A search among crystals of space group I-4m2 for a given band gap

Which of 15 crystals of space group I-4m2 reaches a band gap of 0.4 eV within 0.1 eV? We answer this by calculating each candidate in turn with LAK in VASP. The crystal structures stem from an earlier PBEsol relaxation.

The table lists the mean atomic mass of each candidate, which is already known.

```
candidate    mean atomic mass (u)
Hf4CN2                        108
Zn2CdS3                        57
MgZn2Se2S                      58
In2CuSbS2                      80
Ga2InSb2P                      88
ZrHfSe4                        98
In2BAsP2                       63
Zn5TeS4                        58
In2CuAsS2                      72
Al3SbAs2                       59
ZrNiRuSi2                      61
In2CuPS2                       65
GeBi2Te2Se2                   129
CaCoNiAs2                      62
YSc2InN4                       44
```

Among crystals of space group I-4m2, a higher mean atomic mass mostly goes with a smaller band gap, according to earlier results. The search uses this to pick the next candidate.

For Zn5TeS4, the first candidate, we obtain a band gap of 1.9 eV. Too high. The next candidate, Ga2InSb2P, has a higher mean atomic mass (88 u) and yields 0.6 eV. A linear estimate from the last two results suggests a mean atomic mass of about 93 u. Among those left, ZrHfSe4 is nearest, at 98 u. Its result is 0.3 eV. That matches the target of 0.4 eV, and the search stops after three runs.